Question: which of the 12 point defects in crystals that contain sulfur has a change in volume per atom of 4.5 %, within 0.2 %? I calculate the change in volume per atom with PET-MAD-S 1.6+D3(BJ) in UPET, one candidate at a time.

The distance to the site's neighbours of every candidate is known from earlier calculations. I list them here.

```
candidate   crystal structure                                                              defect  mean distance to neighbours (Å)
Al8Se7S                    Cm                                          Pb-doped, cell of 32 atoms                             2.73
PtSnS4                   P2/m                    25% As, −2.25% biaxial strain in the (001) plane                             2.67
CdHgSeS                   R3m  Sb-doped, −3% biaxial strain in the (0001) plane, cell of 28 atoms                             2.69
In4TeSe2S                P3m1                                          Sn-doped, cell of 32 atoms                             2.70
W4TeSe6S                 P3m1                                          Br-doped, cell of 48 atoms                             2.56
WMoTeS3                  P3m1                                           P-doped, cell of 36 atoms                             2.42
Mg3Zn3SeS5               P3m1                                          Au-doped, cell of 36 atoms                             2.52
WTeS                      R3m                                          As-doped, cell of 36 atoms                             2.55
CuInS2                  I-42d                                          As-doped, cell of 32 atoms                             2.44
Mo4SeS7                    Cm                                                              25% Cr                             2.32
Sn4SeS7                    Cm                                          Br-doped, cell of 24 atoms                             2.84
WS2                       R3m                                                            7.14% Sb                             2.75
```

I go by a trend from earlier results for point defects in crystals that contain sulfur: the ones with a larger distance to the site's neighbours mostly also have a larger change in volume per atom.

For Mo4SeS7 with 25% Cr, the first candidate, the change in volume per atom is -1.3 %. That is below the target. I move to a larger distance to the site's neighbours and take WS2 with 7.14% Sb (2.75 Å), which gives 4.4 %. It matches 4.5 % within the tolerance, so this is the crystal I wanted.